**Search over biaxial strain in its plane for a set electron affinity in Zr4Se7S (single layer)**

We want the biaxial strain in its plane that brings the electron affinity of Zr4Se7S (single layer) to 5.231 eV, give or take 0.006 eV. Calculations with WC, run in GPAW 26.7.0 with local orbitals, are used to find it. The crystal structures had been relaxed beforehand with PBE. We can run at -1.5, 0, +1.5 and +3 % and at no other settings.

First run at 0 %: 5.274 eV.

That is too high, and one run does not show which way to go, so a second run is made at +1.5 %. It gives 5.232 eV.

This meets the target of 5.231 eV to within the tolerance, and the search ends.